Starting from 8 sheets that contain selenium, candidates were calculated one by one with rVV10 in Quantum ESPRESSO to find one with an electron affinity of 3.44 eV, within 0.05 eV. For each candidate, the band gap from earlier calculations is given here.

| candidate | form | band gap (eV) |
|---|---|---|
| Ge2SeS | single layer | 1.424 |
| WSe2 | 2 layers | 1.279 |
| PbAs2Te2Se2 | single layer | 0.601 |
| PtGeSe2S2 | single layer | 1.101 |
| GeSe | 4 layers | 0.954 |
| MoSe2 | single layer | 1.395 |
| Sc2TeSe2 | 3 layers | 0.958 |
| HfSe2 | single layer | 0.674 |

For sheets that contain selenium, earlier results indicated that the electron affinity is mostly smaller where the band gap is larger. This was used to pick candidates. The first calculation, for Sc2TeSe2, gave an electron affinity of 4.78 eV. Since the value was too high, MoSe2 was calculated next, as its band gap of 1.395 eV was larger. The result was 4.14 eV. The result was above the target, and the next candidate was chosen with a larger band gap. This was Ge2SeS (1.424 eV), which gave 3.45 eV. The value was within the tolerance, so this crystal was taken as the result of the search.